## The biaxial strain in its plane at which GeSe (single layer) reaches the wanted band gap

The aim was a band gap of 0.99 eV for GeSe (single layer), within 0.01 eV, by adjusting the biaxial strain in its plane. All runs were PBEsol calculations in GPAW. The calculations can only be run at -0.8, 0, +0.8 and +1.6 %.

A first calculation at 0 % came out at 0.85 eV. Since the result is below the target and one run says nothing about the direction, I ran a second calculation at -0.8 %, which came to 0.73 eV. Going by a straight line through the two most recent runs, the target should lie near +0.93 %. I used the nearest available setting, +0.8 %, which gave 0.92 eV. A straight line through the last two runs reaches the target at about +1.39 %. The nearest available setting is +1.6 %, which gave 0.99 eV. That falls within the tolerance, so no further runs were needed.